For Ni3Sn2Bi2 (C2/m), the biaxial strain in the (001) plane giving an in-plane stress of -2.257 GPa, with a tolerance of 0.200 GPa, was searched for. The calculations were carried out at the LDA level using SIESTA 5.4.2. Only the settings -1.5, -0.75, +0.75 and +1.5 % can be used for the runs.

A first calculation was made at +1.5 %, yielding 2.214 GPa.

A value that is too high has been obtained up to this point. Since more stretching needs more tensile stress, the setting -0.75 % is selected next, and the result is -1.175 GPa.

A straight line through the last two runs reaches the target at about -1.47 %. The nearest available setting, -1.5 %, was used next and gave -2.383 GPa.

The target of -2.257 GPa is thus met within the tolerance, and the search is ended after three runs.